Goal: a density of 9.877 g/cm³, within 0.300 g/cm³, among 14 crystals that contain gold. The density comes from PBEsol calculations in Quantum ESPRESSO, one candidate at a time. The mean atomic mass of each candidate is already known and is listed below.

| candidate | mean atomic mass (u) |
|---|---|
| K6InAuS4 (R-3) | 56.2 |
| InAuS2 (R-3m) | 94.0 |
| AuSbTeSe (R3m) | 131.3 |
| LaAuO2 (P6_3/mmc) | 92.0 |
| ZrInAu2 (Heusler) | 150.0 |
| LiAl2AuPd4 (R-3m) | 85.4 |
| SrAu5 (P6/mmm) | 178.7 |
| InAuSe2 (P3m1) | 117.4 |
| ZnNiAu2 (P4/mmm) | 129.5 |
| ScAu2BiO4 (P-3m1) | 89.0 |
| NaAgAu2F8 (I422) | 56.4 |
| Ga2Au (antifluorite) | 112.1 |
| AlAuSe2 (P-3m1) | 95.5 |
| Mn2NiAuSb2 (P-62m) | 101.5 |

For crystals that contain gold, those whose mean atomic mass is higher have mostly had a density that is higher as well, according to earlier results. That guides which candidate comes next. Mn2NiAuSb2 is calculated first and gives 9.453 g/cm³. That is too low, so the next candidate should have a higher mean atomic mass: Ga2Au, with 112.1 u. It gives 9.949 g/cm³. The search is complete after two runs, since this crystal is the one that was looked for.